How to pick, from crystals that contain tungsten, a crystal with a given formation energy

Our question is which of 13 crystals that contain tungsten has a formation energy of -0.1982 eV/atom, allowing a tolerance of 0.0300 eV/atom. We calculate the formation energy with PET-MAD-S 1.6 in UPET 0.3.1, one candidate after another.

To guide the search, we use the mean atomic mass, which is already known for every candidate and is listed in the following table.

| candidate | structure | mean atomic mass (u) |
|---|---|---|
| WMoN2 | Pnnm | 77 |
| W2MoN3 | P-62m | 84 |
| WMo3 | P4/mmm | 118 |
| Ti2W5 | Fmmm | 145 |
| IrWGe2 | Heusler | 130 |
| AlGaW2B2 | Amm2 | 81 |
| Nb3W3C5 | Cm | 81 |
| Ti3W3Sb2 | R32 | 117 |
| TaNb3WC5 | R3m | 70 |
| Cs2WCl6 | Fm-3m | 74 |
| ZrWN | P3m1 | 96 |
| HfTiWMoSi4 | Pmm2 | 77 |
| NbAl10W | P312 | 46 |

Earlier work on crystals that contain tungsten shows a trend that helps here, since a higher mean atomic mass tends to come with a higher formation energy. Following this trend, we can pick the next candidate more sensibly. We begin with WMo3, whose formation energy comes out as -0.0016 eV/atom. The result is too high. Following our rule, we turn to Ti3W3Sb2, which has a lower mean atomic mass of 117 u, and obtain -0.1755 eV/atom. With this result we have found the crystal we were after, and no further calculations are needed. In total, the search for -0.1982 eV/atom took two runs.